For 11 bismuth vacancies, the defect formation energy is not yet known. The crystal that reaches 2.0 eV, within 0.1 eV, is located by calculating the candidates successively with MACE-MPA-0+D3(BJ) in MACE 0.3.16. Listed below is the outward shift of the neighbours of each candidate, as found in earlier calculations.

```
candidate   crystal structure                                                                  defect  mean outward shift of neighbours (Å)
Bi4Se3                   R-3m                    Bi vacancy (next to 3 Bi and 3 Se), cell of 27 atoms                                 -0.22
Bi4Te3Se3                  Pm                              Bi vacancy (site 3 of 8), cell of 39 atoms                                  0.07
InBi4SbTe9                 P1                              Bi vacancy (site 4 of 4), cell of 29 atoms                                 -0.05
Bi6Te5Se                 P3m1                              Bi vacancy (site 6 of 6), cell of 35 atoms                                 -0.42
Bi4Te3S3                 C2/m                              Bi vacancy (site 1 of 2), cell of 29 atoms                                  0.02
YPtBi            half-Heusler                                            Bi vacancy, cell of 23 atoms                                  0.05
BiSbSe3                     –                                     Bi vacancy, sheet, cell of 19 atoms                                 -0.12
BiSI                     Pnma                                            Bi vacancy, cell of 23 atoms                                 -0.87
BiTe                    P-3m1                              Bi vacancy (site 2 of 3), cell of 35 atoms                                 -0.02
BiSbTe2Se                 R3m  Bi vacancy, +2.4% biaxial strain in the (0001) plane, cell of 34 atoms                                  0.01
Sc2BiClO4              P4/mmm                                            Bi vacancy, cell of 31 atoms                                  0.22
```

For bismuth vacancies, previous results indicate that the defect formation energy is mostly higher where the outward shift of the neighbours is larger. The choice of the next candidate is based on this trend.

For the Bi vacancy in BiSbTe2Se, the first candidate, the calculation yields 1.7 eV. Being too low, this result points to a crystal with a larger outward shift of the neighbours. The choice falls on the Bi vacancy in YPtBi (0.05 Å), which yields 3.4 eV. Being too high, this result points to a crystal with a smaller outward shift of the neighbours. The choice falls on the Bi vacancy in Bi4Te3S3 (0.02 Å), which yields 2.0 eV. This crystal is the one sought, and the search concludes after three runs.